Finding the biaxial strain in the (001) plane at which NaFeAs (P4/nmm) reaches the wanted mean nearest-neighbour distance

I search for the biaxial strain in the (001) plane that gives NaFeAs (P4/nmm) a mean nearest-neighbour distance of 2.5401 Å, within 0.0020 Å. The runs use PBEsol in VASP 6.6.1. Keep in mind that the setup allows -2.4, -1.2, 0, +1.2 and +2.4 % and nothing else.

At 0 %, the first run comes out at 2.5260 Å. The value so far is too low. Since stretching a crystal usually moves its atoms apart, I move to +2.4 %, which gives 2.5520 Å.

A straight line through the last two runs reaches the target at about +1.3 %. The nearest setting available is +1.2 %, and it gives 2.5387 Å. That is within the tolerance, and the search stops here.